Searching crystals that contain gallium for a target band gap

We look among 11 crystals that contain gallium for a band gap of 0.700 eV within 0.100 eV, calculating one candidate after another with PBE in SIESTA 5.4.2. Each structure was first relaxed with PBEsol.

The mean atomic mass, already known, is listed for each candidate:

```
candidate     structure  mean atomic mass (u)
AlGa4As4P            Cm                    64
AlGaO3               R3                    29
Sc2AlGaN4          P2/m                    30
ScAl4GaN6            Cm                    26
Li2La2GaIn11       Fmm2                   102
ScGa2InO6            R3                    40
ScGaO3               Cm                    33
Ga3In2As3P2          Cm                    73
Al5GaSb3As3          Pm                    66
VGaGe2             P3m1                    66
YScGa2N4           R-3m                    41
```

Among crystals that contain gallium, a higher mean atomic mass has mostly gone with a smaller band gap in earlier results, and the choice follows this.

1. First: ScGaO3, giving 2.883 eV.
2. The result is too high. Al5GaSb3As3, with the higher mean atomic mass of 66 u, follows and gives 0.671 eV.

This is the crystal sought. The search took two runs.